## Matching a wanted change in volume per atom among nickel-doped crystals that contain molybdenum

The task is to find, among 8 nickel-doped crystals that contain molybdenum, one with a change in volume per atom of -0.877 % within 0.040 %. The change in volume per atom is calculated with PBEsol in the unnamed plane-wave code, candidate by candidate.

Earlier calculations give the following distance to the site's neighbours for the candidates:

```
candidate  crystal structure                                                              defect  mean distance to neighbours (Å)
TiCoMo                  Ima2                                          Ni-doped, cell of 24 atoms                           2.4984
RhMo                    R-3m  Ni-doped, −1% biaxial strain in the (0001) plane, cell of 32 atoms                           2.6945
Ru6WMo                 P-6m2                                          Ni-doped, cell of 24 atoms                           2.6760
Ir3Mo               P6_3/mmc                                          Ni-doped, cell of 24 atoms                           2.6961
PtMo3                  Pm-3n                                          Ni-doped, cell of 32 atoms                           2.7113
Al5Mo                   R-3c                                          Ni-doped, cell of 48 atoms                           2.7193
TaCo6Mo                P-6m2                                          Ni-doped, cell of 24 atoms                           2.5208
W2MoSi6                 C2/m                                          Ni-doped, cell of 45 atoms                           2.5735
```

Earlier results show that for nickel-doped crystals that contain molybdenum the distance to the site's neighbours and the change in volume per atom mostly move in opposite directions: a larger distance to the site's neighbours, a smaller change in volume per atom. The choice follows this rule.

The first calculation, for Ni-doped Ir3Mo, gives -0.835 %.

Too high. We move to a larger distance to the site's neighbours and take Ni-doped PtMo3 (2.7113 Å), which gives -0.875 %.

This crystal is therefore the one looked for. Search complete after two runs.